## Identification of a crystal with a specified minimum optical phonon frequency among crystals of space group R3m that contain selenium

Among 13 crystals of space group R3m that contain selenium, a crystal with a minimum optical phonon frequency of 17.1 cm⁻¹ ± 2.0 cm⁻¹ is sought. Candidates are calculated one after another using the unnamed plane-wave code at the PBEsol level. The following values of volume per atom were taken from earlier calculations on the candidates.

```
candidate	volume per atom (Å³)
InHgPSe	26.887
Hg2TeSe	31.640
Cd5TeSeS3	27.101
Be4CdSe2S3	17.118
PtSn3SeS7	23.014
ZnCd4Te3Se2	30.411
Zn3Hg2SeS4	22.183
CdSnPb2Se4	26.290
Cd5Te2SeS2	28.984
ZnHgSeS	23.769
Zn5Se4S	21.704
Mg2Hg2TeSe3	29.081
MgZnSeS	22.467
```

For crystals of space group R3m that contain selenium, earlier results indicate that the minimum optical phonon frequency is mostly lower where the volume per atom is larger. The candidates are chosen on this basis.

Starting with Cd5TeSeS3, a value of 22.2 cm⁻¹ was obtained. As the last result is too high, Cd5Te2SeS2, with a larger volume per atom (28.984 Å³), was calculated next and gave 20.5 cm⁻¹. To bring the value down, the search moved to a larger volume per atom: ZnCd4Te3Se2, with 30.411 Å³, gave 21.9 cm⁻¹. This step, with ZnCd4Te3Se2, went the wrong way despite the rule of thumb, and the volume per atom alone clearly does not settle the matter. The search is continued. Since the value was above the target, Hg2TeSe was tried next, with a larger volume per atom of 31.640 Å³. The result was 19.0 cm⁻¹. The result lies within the tolerance, and the crystal is taken as the one that was looked for.